## Finding a wanted Young's modulus among crystals that contain oxygen

Here the question is which of 13 crystals that contain oxygen has a Young's modulus of 75.72 GPa, within 7.00 GPa. To answer it, I calculate the Young's modulus with MACE-MPA-0 in MACE 0.3.16, one crystal at a time.

For each candidate, the formation energy is known from earlier calculations and is given here.

| candidate | formation energy (eV/atom) |
|---|---|
| Na4Ta2NbBiO12 (I4/mmm) | -2.3210 |
| Mg6TeSeO12 (R-3) | -2.1854 |
| NaSrSn2O6 (Cmmm) | -1.9004 |
| SrZrSeO2 (P4/mmm) | -2.5856 |
| ZrSiO4 (I-4m2) | -2.9540 |
| NaLaTi2O6 (Fm-3m) | -3.1558 |
| CdTeO4 (Pmn2_1) | -1.0659 |
| HfGe2SnO8 (C222) | -2.1768 |
| Zr2Hf3O10 (I4/mmm) | -3.5753 |
| Hf2TiNbO8 (I-4m2) | -3.1821 |
| AlGa6InO12 (P1) | -2.0792 |
| InCuSnO4 (Imma) | -1.3067 |
| YBiO4 (I4_1/amd) | -2.0035 |

Within crystals that contain oxygen, the earlier data show that a higher formation energy usually means a lower Young's modulus. This guides which crystal I look at next.

I start with NaSrSn2O6, whose Young's modulus comes out as 148.19 GPa.

Too high, so the next candidate should have a higher formation energy. I pick CdTeO4, with -1.0659 eV/atom, which gives 43.44 GPa.

If I draw a straight line through the last two results, the target falls at a formation energy of about -1.3231 eV/atom. The closest remaining candidate is InCuSnO4, at -1.3067 eV/atom, and it yields 74.79 GPa.

That matches the target of 75.72 GPa, and I stop after three runs.